## Screening of films that contain indium for a target value of ionisation energy

This search concerns 14 films that contain indium, of which one with an ionisation energy within 0.030 eV of 4.888 eV is to be found. Each candidate is evaluated separately in GPAW with local orbitals with PBE.

The band gap of each candidate is known from earlier calculations and is listed below.

| candidate | crystal structure | film | band gap (eV) |
|---|---|---|---|
| NaInF4(11-20) | R-3m | 3.9 Å | 4.70 |
| In2Sb2Te5Se(010) | Cm | 6.4 Å | 0.69 |
| GaInSb2(11-20) | P3m1 | 4.5 Å | 1.40 |
| AlIn2AsP2(100) | Imm2 | 6.2 Å | 0.72 |
| AlInAsP(11-20) | R3m | 10.3 Å | 0.95 |
| GaInSbAs(11-20) | R3m | 6.6 Å | 0.40 |
| In2Se3(110) | Imm2 | 3.9 Å | 1.81 |
| AlInSbN(11-20) | R3m | 3.9 Å | 1.58 |
| InCuSe2(110) | I-42d | 8.3 Å | 0.61 |
| CuInS2(110) | I-42d | 9.9 Å | 0.59 |
| In2SbP(11-20) | R3m | 4.4 Å | 1.52 |
| InSb3Te4Se2(010) | Cm | 4.2 Å | 1.37 |
| InAs(110) | zinc blende | 8.7 Å | 0.88 |
| AlInSbP(11-20) | R3m | 4.3 Å | 1.68 |

The choice of candidates is guided by earlier results for films that contain indium, in which a larger band gap mostly goes with a higher ionisation energy.

The search begins with InSb3Te4Se2(010), giving 4.796 eV.

Being below the target, the result points to a larger band gap. For In2SbP(11-20) (band gap 1.52 eV), the calculation gave 4.966 eV.

To bring the value down, the search moved to a smaller band gap: GaInSb2(11-20), with 1.40 eV, gave 4.874 eV.

With this result inside the tolerance, the search among the crystals was concluded after three runs.